At what pressure does CdSnSbP (R3m) reach a mean nearest-neighbour distance of 2.6236 Å, within 0.0040 Å? Calculations with PBEsol in VASP can answer that, as follows. Runs can be set up at 0, 2, 4 and 6 GPa, but not at any setting other than these.

The first run, at 4 GPa, gives 2.5611 Å. The value so far is too low. Since pressure usually brings the atoms closer together, the next setting to try is 2 GPa, which gives 2.5890 Å.

A straight line through the last two runs reaches the target at about -0.5 GPa. The nearest available setting is 0 GPa, which gives 2.6223 Å. That is within tolerance of the target, so the search stops here.